Among 14 crystals that contain boron, one with a band gap of 0.831 eV, within 0.100 eV, was searched for by calculating candidates one by one with HSE06 in VASP. All calculations were performed on structures relaxed beforehand with r2SCAN.

Each candidate's mean atomic mass, known in advance, appears in the table below.

```
candidate,structure,mean atomic mass (u)
CuBO2,P2_1/c,27
NbB2,P6/mmm,38
B5SbAs4,R3m,48
Hf3BN2,Immm,96
AlB3N4,P-43m,14
AlBSbAs,Pm,59
B2AsN,Pmn2_1,28
Sc3Al2BN6,Amm2,24
SrB6,Pm-3m,22
B7As2N5,I-4m2,21
TaW2B6,R-3m,68
GaIn2BSb4,Pm,100
B5Sb2AsP2,R3m,43
AlIn2BAs4,Pmm2,71
```

For crystals that contain boron, earlier results indicate that the band gap is mostly smaller where the mean atomic mass is higher. This served as a guide in the search.

Starting with GaIn2BSb4, we obtain a band gap of 0.000 eV. The result falls short of the target. Moving to a lower mean atomic mass, we calculated Hf3BN2 (96 u) and obtained 0.000 eV. With the value below the target, we turned to AlIn2BAs4, whose mean atomic mass is lower at 71 u, giving 0.895 eV. No other candidates were needed, because this crystal meets the target of 0.831 eV within the tolerance.